## Searching crystals that contain copper for a target minimum direct gap

Among 11 crystals that contain copper, we search for a minimum direct gap of 0.829 eV, with a tolerance of 0.100 eV. The minimum direct gap is calculated for one candidate after another, with HSE06 in the unnamed code. The structures used here come from an earlier relaxation with r2SCAN.

For each candidate, the mean atomic mass is known in advance. The values are listed here.

```
candidate   structure  mean atomic mass (u)
AlCuO2       P6_3/mmc                  30.6
Cu2ZnSnSe4      I-42m                  78.4
GaIn2Cu3O6       C2/m                  48.8
MgCu2SnSe4      I-42m                  73.2
SrCuAs       P6_3/mmc                  75.4
CuCNO          P6_3mc                  26.4
AlCuSe2      P6_3/mmc                  62.1
AlCuS2       P6_3/mmc                  38.7
Ga2CuAuS4         I-4                  66.0
LuCuO2           R-3m                  67.6
CuScO2       P6_3/mmc                  35.1
```

Among crystals that contain copper, a higher mean atomic mass mostly goes with a smaller minimum direct gap. This is known from earlier results. It guided my choice. First we calculate AlCuS2. It gives 2.748 eV. The value is too high, so the next crystal needs a higher mean atomic mass. We try LuCuO2 (67.6 u) and get 4.076 eV. For LuCuO2, the result went the wrong way. The rule of thumb does not hold here. The mean atomic mass alone does not decide the result. The search goes on. Since the result is too high, we look for a higher mean atomic mass. SrCuAs has 75.4 u. Its result is 0.891 eV. The value is close enough to 0.829 eV. This crystal is the answer.